### Finding the strain along [110] under uniaxial stress at which SrRuO3 (I4/mcm) attains a chosen volume per atom

Using CHGNet 0.3.0 in the chgnet package, I searched for the strain along [110] under uniaxial stress at which the calculated volume per atom of SrRuO3 (I4/mcm) equals 12.654 Å³ to within 0.007 Å³. Calculations can be carried out only at the following settings: 0, +1, +2 and +3 %.

My first run used 0 % and gave a value of 12.545 Å³. Given that stretching a crystal usually gives it more volume, and that the value so far was too low, the appropriate next setting was +2 %. At this setting I found 12.651 Å³. This meets the target: at +2 % the value is 12.651 Å³, reached after two runs.